The question here is at which biaxial strain in the (110) plane the Young's modulus of SiC (zinc blende) reaches 397.3 GPa, within 3.0 GPa. We answer it with PBEsol calculations in Quantum ESPRESSO. Only the settings 0, +1.5, +3 and +4.5 % can be computed, and the search is restricted to these values.

Our starting point is 0 %, which gives 438.4 GPa.
Because the first run already sat at the end of the range and came out too high, every remaining setting lies on one side of it. We therefore continued with +1.5 % and obtained 419.0 GPa.
From the last two runs, a linear estimate gives about +3.2 %. At +3 %, the nearest available setting, the result is 397.5 GPa.
With this result inside the tolerance, the search is complete. It took three runs in total.